Target: a band gap of 1.672 eV for MgZnO2 (Pm), within 0.003 eV. The setting varied is biaxial strain in the (010) plane, and each run is carried out with PBEsol in VASP. No intermediate settings are available, as runs are limited to -1, 0, +1 and +2 %.

A first calculation at 0 % returns 1.664 eV.

Since the value is too low and one run gives no sense of direction, −1 % is tried next. The result is 1.672 eV.

This lies within the tolerance, so the search ends.